Finding the biaxial strain in its plane that gives SnO (single layer) a chosen minimum direct gap

This section finds the biaxial strain in its plane at which SnO (single layer) has a minimum direct gap of 2.990 eV, within 0.040 eV. The runs use LDA in GPAW. The geometry of each crystal was relaxed beforehand, using PBEsol. Values can be obtained at 0, +1, +2 and +4 %, but not in between.

The first run, at 0 %, gives 3.081 eV. Too high a result at the end of the range leaves only one direction open. The first run gave such a result. The next run therefore uses +2 %. It yields 2.687 eV. The runs at 0 % and +2 % lie on either side of the target. The next one is at +1 %, between them. The result is 2.876 eV. The settings 0 % and +1 % are neighbours. The target of 2.990 eV lies between their results. Neither result is within the tolerance. The closest is 0 %, with 3.081 eV. A straight line between the two results reaches the target at about +0.4 %.